The aim was to find the biaxial strain in the (001) plane at which the volume per atom of Si7Ge (P-43m) reached 20.20 Å³, within 0.04 Å³. This was done with PET-MAD-S 1.6 calculations in UPET. Only the settings -3.6, -2.4, -1.2 and 0 % were available for the runs.

The first value obtained, at 0 %, was 20.46 Å³.
The value so far was too high. Since stretching a crystal usually gives it more volume, the next run used -2.4 %, which gave 19.90 Å³.
A straight line through the last two runs reached the target at about -1.1 %. The nearest available setting was -1.2 %, which gave 20.19 Å³.
The result lay within the tolerance of the target, so the search for 20.20 Å³ was complete after three runs.